Which of 12 crystals that contain bismuth has a minimum direct gap of 0.997 eV, within 0.100 eV? The minimum direct gap is calculated for one candidate at a time, with r2SCAN in VASP.

For each candidate, the volume per atom had already been calculated. These values are collected in the table below.

\begin{tabular}{lrr}
\hline
candidate & structure & volume per atom (Å³) \\
\hline
Ge3Bi2O9 & P6\_3/m & 14.993 \\
TaPb2BiO6 & Fm-3m & 15.420 \\
CuBiF4 & R-3m & 14.043 \\
AlBiO3 & R-3c & 10.747 \\
CaTa2Bi2O9 & I4/mmm & 13.319 \\
Cd4Bi6ICl & C2 & 35.953 \\
Ca2Mg4Bi3As & P3m1 & 28.296 \\
LiHfTiBiO6 & F-43m & 12.405 \\
Li3Bi & Fm-3m & 18.974 \\
Li7BiO6 & R3 & 9.738 \\
Bi3SbTe5Se & Cm & 34.734 \\
LiBiI4 & Imma & 39.192 \\
\hline
\end{tabular}

In the earlier results for crystals that contain bismuth, the minimum direct gap was mostly smaller for crystals whose volume per atom is larger. This trend guided the order in which candidates were examined.

For the first candidate, Li7BiO6, a value of 2.793 eV is found.

A crystal with a larger volume per atom is required, as the last value is too high. Ca2Mg4Bi3As, whose volume per atom is 28.296 Å³, yields 1.032 eV.

The target of 0.997 eV is matched within the tolerance by this crystal, and the search was closed after two runs.